Matching a target change in volume per atom among bismuth-doped crystals

The aim was to find which of 10 bismuth-doped crystals had a change in volume per atom of 6.6 %, within 0.2 %. The change in volume per atom was calculated with LDA in VASP, one candidate at a time.

Earlier calculations had already given the distance to the site's neighbours of every candidate. These values were as follows.

```
candidate  crystal structure                                                                defect  mean distance to neighbours (Å)
MgZnSe2                  R3m                                            Bi-doped, cell of 28 atoms                             2.71
ZrTaNb2N4               P3m1  Bi-doped, −2.4% biaxial strain in the (0001) plane, cell of 32 atoms                             2.36
MgGa2O4               spinel                                            Bi-doped, cell of 28 atoms                             2.20
InMo3Se3              P6_3/m                                            Bi-doped, cell of 28 atoms                             3.30
SiGe7                   P3m1                                            Bi-doped, cell of 32 atoms                             2.70
Sn2TeSe                 R-3m                                            Bi-doped, cell of 28 atoms                             3.06
Ge6SnPb                 P3m1                                            Bi-doped, cell of 32 atoms                             2.79
ZrHfN2                 P-3m1                                            Bi-doped, cell of 32 atoms                             2.42
SnO2                I4_1/amd                                            Bi-doped, cell of 30 atoms                             2.17
GeSnO4                  Cmmm                                            Bi-doped, cell of 24 atoms                             2.16
```

Among bismuth-doped crystals, a larger distance to the site's neighbours had mostly gone with a smaller change in volume per atom in earlier results, and the candidates were chosen accordingly. Calculation began with Bi-doped Sn2TeSe, whose change in volume per atom came out at 0.3 %. The result fell short of the target, and Bi-doped SnO2, whose distance to the site's neighbours was 2.17 Å, was chosen for its smaller distance to the site's neighbours. It gave 2.7 %. A result that low called for a smaller distance to the site's neighbours. The next candidate, Bi-doped GeSnO4, with a distance to the site's neighbours of 2.16 Å, gave 6.5 %. This crystal met the tolerance, and the search stopped after three runs.